On the share of Cd replaced by Zn required for a given density of CdO (P6_3/mmc)

I searched for the share of Cd replaced by Zn that gives CdO (P6_3/mmc) a density of 6.933 g/cm³, accepting a deviation of 0.050 g/cm³. All runs used OFR2 with VASP. No settings other than 0, 16.7, 50, 83.3 and 100 % can be used for the runs.

At 100 %, the calculation gives 5.954 g/cm³. With the first run at the end of the available range giving a value that is too low, all remaining settings lie on one side of it. Of these, 83.3 % is tried next and gives 6.160 g/cm³. Drawing a straight line through the two most recent points puts the target near 21 %, so the next run is at 16.7 %, the closest setting available, and it yields 6.812 g/cm³. Linearly, the target would be reached at about 4 %. The nearest setting available is 0 %, and it yields 6.947 g/cm³. With the result inside the tolerance, the search stops at this point.